Finding the biaxial strain in the (0001) plane that gives TiSiC2 (P3m1) a chosen minimum direct gap

For TiSiC2 (P3m1) we are looking for the biaxial strain in the (0001) plane that gives a minimum direct gap of 1.27 eV, with a tolerance of 0.01 eV. The calculations use r2SCAN in GPAW 26.7.0. The settings we can run are -2, -1, 0, +1 and +2 %, and those are the only ones available to us.

At 0 %, our first calculation comes out at 1.25 eV. The result is too low, and we need a second point to know which way to move. At +2 % we get 1.30 eV.

If we draw a straight line through the last two points, it hits the target near +0.8 %. So we run at +1 %, the closest available setting, and get 1.27 eV. Close enough, so no further runs are needed.